Searching crystals of three elements for a wanted volume per atom

The question here is which of 11 crystals of three elements reaches a volume per atom of 10.4 Å³, give or take 0.7 Å³. We calculated the volume per atom one candidate at a time, using vdW-DF3-opt2 in Quantum ESPRESSO 7.5. To guide the search, the table shows the known mean atomic mass of each candidate.

```
candidate	mean atomic mass (u)
Bi2Sb2Se3 (R-3m)	128
ZnMoO4 (I4_1/a)	38
Ir3RuO8 (Immm)	67
Cd2SeS (I-42d)	84
GaInO3 (P6_3/mmc)	47
VPdPt (Pmmn)	117
Cu2GeSe3 (Cm)	73
AgNbO3 (P4mm)	50
Zn2CdSe3 (Imm2)	80
MgMoO4 (I4_1/a)	31
TiAlPt2 (P4/mmm)	116
```

Our choice was guided by earlier results for crystals of three elements, where those with a higher mean atomic mass mostly also have a larger volume per atom. For Cu2GeSe3, our first candidate, we get a volume per atom of 21.9 Å³. Since this is too high, the next candidate should have a lower mean atomic mass. We chose MgMoO4 (31 u) and got 10.9 Å³. So this is the crystal we were looking for.